**Locating the strain along [100] under uniaxial stress that gives In2CuAuO4 (C2/m) a chosen minimum direct gap**

This brief seeks the strain along [100] under uniaxial stress that brings the minimum direct gap of In2CuAuO4 (C2/m) to 0.48 eV within 0.01 eV, using vdW-DF in SIESTA 5.4.2. Before the calculations, the structures were relaxed using PBEsol. The choice of setting is confined to -2.4, -1.6, -0.8 and 0 %.

The first run, at 0 %, gives 0.45 eV. An extreme setting was tried first and gave too low a value. The remaining options all lie on one side, so -0.8 % comes next: 0.48 eV. That meets the target of 0.48 eV within the tolerance, and the search stops after two runs.